The task is to find the biaxial strain in the (0001) plane that gives CdHgTeS (P3m1) a density of 6.859 g/cm³, to within 0.006 g/cm³. The density is calculated with Stillinger-Weber in LAMMPS 22 Jul 2025. The available runs are limited to -1.5, -1, -0.5 and 0 %.

The first run, at 0 %, gives 6.740 g/cm³. The current value is too low. Since stretching a crystal usually lowers its density, the setting should move accordingly. The next run uses -0.5 %. Its value is 6.781 g/cm³.

By a linear estimate, the target lies at about -1.45 %. The closest setting we can use is -1.5 %, which gives 6.863 g/cm³. With this result the target is met within the tolerance. In total the search took three runs.

The following table gathers the runs just described. Their order is the order of execution.

```
strain (%)  density (g/cm³)
0                     6.740
-0.5                  6.781
-1.5                  6.863
```